We want to find the strain along [0001] under uniaxial stress at which SiC (wurtzite) has a mean nearest-neighbour distance of 1.870 Å, give or take 0.001 Å. To get there we run PET-MAD-S 1.6 calculations in UPET. The list of possible settings is short: -2.4, -1.2, 0, +1.2 and +2.4 %. Nothing outside that list can be run.

Starting at +1.2 %, we get 1.888 Å.

Here the physics tells us where to go: stretching a crystal usually moves its atoms apart. Our value is too high, so we step to 0 % and get 1.885 Å.

The direction was right, the step was too small. So we continue to −1.2 % and get 1.882 Å.

That step went the right way but not far enough, so we go on to −2.4 %. It gives 1.870 Å.

That is within the tolerance of the target, so the search ends here.